### Screening crystals that contain oxygen for a target maximum zone-centre phonon frequency without LO shift

The aim is to find, among 8 crystals that contain oxygen, one with a maximum zone-centre phonon frequency without LO shift of 419 cm⁻¹, within 10 cm⁻¹. We calculate the maximum zone-centre phonon frequency without LO shift for one candidate at a time with BEEF-vdW in VASP. Earlier calculations give the bulk modulus of each candidate, listed below.

```
candidate          structure  bulk modulus (GPa)
Y3AlO                  Pm-3m                  85
Sr3InO                 Pm-3m                  36
YGaO3       cubic perovskite                 182
Sr2Sb2S3O2              C2/m                  43
RuSiO4                  Cmmm                 249
LuGaO3      cubic perovskite                 184
ScAuO2                  R-3m                 129
BaBiAsO6                P312                  80
```

The choice is guided by earlier results for crystals that contain oxygen, where the maximum zone-centre phonon frequency without LO shift is mostly higher when the bulk modulus is higher.

We start with RuSiO4, which gives 843 cm⁻¹. The result is above the target, so the next candidate should have a lower bulk modulus. Y3AlO, with 85 GPa, comes out at 405 cm⁻¹. Since that is too low, we pick ScAuO2, whose bulk modulus is higher at 129 GPa. Its result is 618 cm⁻¹. After three runs, the search ends without a match. Going by the results so far and the rule behind the search, the crystal we want should have a bulk modulus between 85 GPa and 129 GPa, but none of the untried candidates falls in that range. The nearest result was Y3AlO's, at 405 cm⁻¹.